Searching among crystals of space group R-3m for a given mean nearest-neighbour distance

Which of 12 crystals of space group R-3m has a mean nearest-neighbour distance of 3.21 Å, within 0.04 Å? The mean nearest-neighbour distance is calculated with PBEsol in VASP 6.6.1, one candidate at a time.

The table gives the known mean atomic mass for every candidate.

\begin{tabular}{lr}
\hline
candidate & mean atomic mass (u) \\
\hline
Hf2V2WC5 & 70.28 \\
Hf2VMn4W & 101.44 \\
LiHoSe2 & 82.45 \\
PbBi & 208.09 \\
Ca4Li2CdAg & 49.31 \\
Sc3AlCd2O8 & 36.76 \\
CoRu & 80.00 \\
FeO & 35.92 \\
PdPt3 & 172.91 \\
HfTaNb2N4 & 75.16 \\
In2SbCl & 96.71 \\
Cu2S & 53.05 \\
\hline
\end{tabular}

For crystals of space group R-3m, earlier results indicate that the mean nearest-neighbour distance is mostly larger where the mean atomic mass is higher. This serves as a guide. CoRu is calculated first and gives a mean nearest-neighbour distance of 2.55 Å. Since the value is too low, the search moves to a higher mean atomic mass. PdPt3, with 172.91 u, gives 2.75 Å. To raise the value, a candidate with a higher mean atomic mass is taken: PbBi, at 208.09 u. The result is 3.20 Å. This crystal is the one sought, and the search ends.